The aim is to identify which of 11 crystals of space group P-3m1 has a mean nearest-neighbour distance of 2.4978 Å, within 0.0200 Å. The mean nearest-neighbour distance is calculated for one candidate at a time, using PBEsol in GPAW. The known values of mean atomic mass for the candidates are given below.

```
candidate  mean atomic mass (u)
Ce2TiO6                      47
Al2CdCu                      57
Al2Si                        27
PtIr                        194
BaPb2P2                     123
CoNi2                        59
Zr4NbCrN6                    49
FeMo2                        83
Ce2SnO6                      55
LaLuAl2O6                    46
Zn2PbS3                      72
```

Previous calculations on crystals of space group P-3m1 show a tendency for the mean nearest-neighbour distance to be larger when the mean atomic mass is higher. This tendency informs the choice of the next candidate.

1. The first candidate is Zr4NbCrN6, whose mean nearest-neighbour distance comes out as 2.2008 Å.
2. This is too low, so a crystal with a higher mean atomic mass is chosen next: FeMo2, with a mean atomic mass of 83 u. It gives 2.5851 Å.
3. From the last two results, a linear estimate indicates a mean atomic mass of approximately 75 u. The next candidate is therefore Zn2PbS3 (72 u), with the result 2.5885 Å.
4. The outcome for Zn2PbS3 runs against the rule of thumb, as it moves away from the target. The mean atomic mass is therefore not a complete guide, and further candidates are considered. Since the result exceeds the target, the next candidate should have a lower mean atomic mass. Al2CdCu, at 57 u, is selected and yields 2.4995 Å.

This is the crystal that was sought, and the search concludes here.